The question is which of 9 crystals of four elements has an elastic constant C13 of 34.8 GPa, within 6.0 GPa. We calculate the elastic constant C13 with PET-OMAD-S in UPET, one candidate at a time.

We start from the mean nearest-neighbour distance of each candidate, which earlier calculations provide:

```
candidate            mean nearest-neighbour distance (Å)
HfNiRuSi2 (I-4m2)                                 2.4252
Nb3VSiC3 (P3m1)                                   2.2094
Ca4Li2PbBi (R-3m)                                 3.2604
AlIn4Sb3As2 (R3m)                                 2.6788
BaPb3Se2S2 (R-3m)                                 3.0351
AlGaPN (R3m)                                      2.0576
TaWMoN3 (P-6m2)                                   2.1723
Mg2CdBiCl3 (P4/mmm)                               2.7650
Mg3Cd4Se5S2 (R3m)                                 2.5520
```

Earlier results for crystals of four elements show that those with a larger mean nearest-neighbour distance mostly have a lower elastic constant C13. We use this to guide the choice of candidates.

Our first calculation was for HfNiRuSi2. Its elastic constant C13 is 133.3 GPa. Since the value is too high, we picked BaPb3Se2S2, which has a larger mean nearest-neighbour distance of 3.0351 Å. The result is 38.4 GPa. That matches the target of 34.8 GPa within the tolerance, and the search ends after two runs.